### Finding the biaxial strain in the (001) plane that gives NaBr (rock salt) a chosen minimum direct gap

Our target is a minimum direct gap of 6.851 eV for NaBr (rock salt), within 0.007 eV. We vary the biaxial strain in the (001) plane and calculate each setting with G0W0@PBE in VASP. The structures come from an earlier relaxation with PBEsol. Runs are available at -3.6, -2.4, -1.2 and 0 % and at no other setting, so the answer must be one of these.

The first run, at 0 %, gives 6.755 eV. Our first choice is the setting at one end of the range, and the result is too low. Only one side is left to search. We continue with -1.2 %, which gives 6.803 eV. We fit a straight line to the last two runs and read off about -2.4 %. The run at -2.4 %, nearest to that, gives 6.847 eV. We are now within the tolerance, so no further run is needed. The search takes three runs in total.